Runs with PET-OMat-S in UPET 0.3.1 are used to locate the biaxial strain in the (001) plane at which the volume per atom of Hf4PtSi3 (Pm) equals 18.7 Å³, within 0.1 Å³. The calculations can be done at 0, +1.5, +3 and +4.5 % and at no other settings.

Run 1, at 0 %, gives 17.9 Å³. Value too low at this point. Because stretching a crystal usually gives it more volume, the correction points toward +3 %. Run at +3 %: 18.4 Å³.

From a linear estimate through the last two points, the target lies at about +4.8 %. The nearest setting available is +4.5 %, which gives 18.7 Å³. The target was 18.7 Å³, and this result is within tolerance. Done.

The table gives every run in order of execution.

| strain (%) | volume per atom (Å³) |
|---|---|
| 0 | 17.9 |
| 3 | 18.4 |
| 4.5 | 18.7 |